Target: a band gap of 4.569 eV, within 0.200 eV, among 11 crystals that contain silicon. Candidates are calculated sequentially with revPBE+D3(BJ) in CP2K 2026.2. Before these calculations, all structures had been relaxed with PBEsol. The mean atomic mass of each candidate is already known and is listed below.

```
candidate       structure  mean atomic mass (u)
Si3Ge3N8               R3                  29.6
Ba4Mg2In2Si3Ge       Fmm2                  82.0
Si3GeSnC3            P3m1                  39.0
Si3GeC2             I-4m2                  30.2
SiGeO4             Pmn2_1                  27.5
Si2GeO6                C2                  25.0
Si2As3PO14             P1                  26.8
Si3GeO8             P-4m2                  23.7
Si3SnO8                C2                  27.6
Si3N4              P6_3/m                  20.0
Ba4Mg2In2SiGe3       Fmm2                  89.5
```

The search draws on a trend seen in earlier results for crystals that contain silicon, where a higher mean atomic mass mostly comes with a smaller band gap. For the first candidate, Si3GeC2, the result is 0.000 eV. The result lies below the target. We therefore move to a lower mean atomic mass and try Si3N4 (20.0 u), which gives 4.370 eV. This crystal meets the target of 4.569 eV, which concludes the search after two runs.